Matching a wanted band gap among crystals that contain silicon

Among 10 crystals that contain silicon, we look for one with a band gap of 4.78 eV, within 0.20 eV. The band gap is calculated with PBE in GPAW 26.7.0 for one candidate after another. The atomic positions and cell shapes come from an earlier relaxation with r2SCAN.

Each candidate's mean atomic mass is already available. The table below collects these values.

```
candidate,mean atomic mass (u)
Si2GeSnO8 (C2),31.3
SiSn3C4 (P-43m),54.0
HfSiC2 (R3m),57.6
Ta2W2Si7Ge (Pm),83.2
TaNbSiC (R3m),78.5
ZrSi3O8 (Fmm2),25.3
Si5GeSn2 (Pm),56.3
Si4GeSnPbC5 (Cm),47.6
ZrSi3O8 (P-4m2),25.3
TaSi2C3 (I-4m2),45.5
```

A useful guide comes from earlier results for crystals that contain silicon. Those with a higher mean atomic mass mostly have a smaller band gap, so we pick candidates with this in mind.

First we calculate HfSiC2 and find 1.26 eV. This is too low, so we turn to a crystal with a lower mean atomic mass: ZrSi3O8 (P-4m2), whose mean atomic mass is 25.3 u. It gives 4.66 eV. That is close enough to the target of 4.78 eV, so this crystal is our answer.